**The minimum direct gap of films with (101) faces: selecting a candidate with a desired value**

Among 10 films with (101) faces, a crystal is sought with a minimum direct gap of 4.10 eV, within a tolerance of 0.10 eV. The minimum direct gap of each candidate is calculated in turn with r2SCAN, using VASP.

The table below lists the mean nearest-neighbour distance of each candidate, taken from earlier calculations.

\begin{tabular}{lrrr}
\hline
candidate & crystal structure & film & mean nearest-neighbour distance (Å) \\
\hline
Cu2HgI4(101) & I-42m & 16.2 Å & 2.6010 \\
TlSe(101) & I4/mcm & 8.1 Å & 2.7473 \\
ZnIn2Se4(101) & I-42m & 15.3 Å & 2.4879 \\
Bi2TeO2(101) & I4/mmm & 7.6 Å & 2.3434 \\
NaReO4(101) & I4\_1/a & 9.8 Å & 1.8488 \\
BaRu2As2(101) & I4/mmm & 3.9 Å & 2.5891 \\
MgF2(101) & rutile & 7.7 Å & 1.9363 \\
SnO2(101) & rutile & 5.3 Å & 2.0021 \\
GeO2(101) & rutile & 4.8 Å & 1.7381 \\
RbInTe2(101) & I4/mcm & 8.5 Å & 2.9809 \\
\hline
\end{tabular}

For films with (101) faces, earlier results suggest that a larger mean nearest-neighbour distance usually accompanies a smaller minimum direct gap, and the candidates are chosen with this in mind.

1. For Cu2HgI4(101), the first candidate, the calculation yields 1.11 eV.
2. To raise the result, the search moves to a smaller mean nearest-neighbour distance, selecting SnO2(101) (2.0021 Å). The value obtained is 1.39 eV.
3. Since the value falls short of the target, the next candidate should have a smaller mean nearest-neighbour distance. The choice falls on GeO2(101) (1.7381 Å), which gives 4.04 eV.

The result matches the target of 4.10 eV, so this crystal is the one sought.